The search concerns 9 crystals of space group P3m1 that contain tin. The aim is to find one with a longitudinal speed of sound of 3.19 km/s ± 0.20 km/s, calculating the candidates one at a time with MACE-MPA-0 in MACE. For each candidate, the volume per atom is already available from previous calculations.

| candidate | volume per atom (Å³) |
|---|---|
| Ge3Sn2Pb3 | 33.238 |
| Si7GeSnC7 | 12.210 |
| Si5GeSnC5 | 12.737 |
| Ta4PtSnC4 | 15.681 |
| Ge3Sn2C | 22.677 |
| Mg4Si3SnN8 | 11.959 |
| InNiAuSn | 20.356 |
| MnSnPN | 16.782 |
| Ge7Sn2C3 | 19.275 |

Previous results for crystals of space group P3m1 that contain tin relate the two properties. Those with a larger volume per atom mostly have a lower longitudinal speed of sound, and this directs the choice.

Starting with Si7GeSnC7, the result is 8.28 km/s. Since the value is too high, the search moves to a larger volume per atom. Ge3Sn2C, with 22.677 Å³, gives 4.02 km/s. A value above the target calls for a larger volume per atom. The choice is Ge3Sn2Pb3, whose volume per atom is 33.238 Å³, and its result is 2.39 km/s. No crystal was found. The volume per atom sought lies between 22.677 Å³ and 33.238 Å³, according to the results obtained and the rule that directed the search. There is no untried candidate within these bounds. Of the crystals computed in three runs, Ge3Sn2Pb3 came closest, with 2.39 km/s.